The strain normal to the plane of Cd4TeSe2S (P3m1) as a function of biaxial strain in the (0001) plane

The question addressed is which biaxial strain in the (0001) plane brings the strain normal to the plane of Cd4TeSe2S (P3m1) to -1.4 %, within 0.3 %. Answers are obtained from PBEsol calculations carried out in GPAW. Calculations are available only at the following settings: -3, -1.5, +1.5 and +3 %.

The initial setting is -3 %. This gives 2.7 %. The result up to this point is too high. Given that a crystal that is stretched in a plane usually gets thinner across it, the setting +1.5 % is examined next. It gives -1.4 %. The target of -1.4 % is thereby met within the tolerance, and the search stops here.